This section asks which of 8 crystals that contain niobium reaches a minimum direct gap of 3.25 eV, to within 0.10 eV. Candidates are calculated one by one with r2SCANh in VASP 6.6.1. The structures were not relaxed at the level used here. They were relaxed beforehand with r2SCAN.

The table below gives the known mean atomic mass for every candidate.

| candidate | mean atomic mass (u) |
|---|---|
| Nb2Pd3S8 (Pbam) | 58.6 |
| KNbO3 (R3m) | 36.0 |
| Sr2ScNbO6 (I4/m) | 40.9 |
| AgNbO3 (R-3) | 49.8 |
| Sc2TaNbO8 (P2) | 41.0 |
| Nb2Pd3Te8 (Pbam) | 117.4 |
| TaNbN2 (Pc) | 75.5 |
| Nb2Pd3Se8 (Pbam) | 87.4 |

For crystals that contain niobium, earlier results link mean atomic mass and minimum direct gap. Those with a higher mean atomic mass mostly have a smaller minimum direct gap. This relation guides the choice. The first candidate is Sc2TaNbO8. Its minimum direct gap comes out as 5.04 eV. Since the result is too high, TaNbN2 is chosen next for its higher mean atomic mass of 75.5 u. It yields 1.31 eV. A straight line through the last two points indicates a mean atomic mass of about 57.6 u, and Nb2Pd3S8, whose mean atomic mass of 58.6 u is the nearest among the rest, returns 1.48 eV. Being below the target, this calls for a candidate with a lower mean atomic mass. AgNbO3, at 49.8 u, gives 3.60 eV. The four runs did not yield a crystal that meets the target of 3.25 eV. On the basis of the results and the search rule, such a crystal would have a mean atomic mass between 49.8 u and 58.6 u. There is no remaining candidate in that range. The closest value obtained was 3.60 eV, for AgNbO3.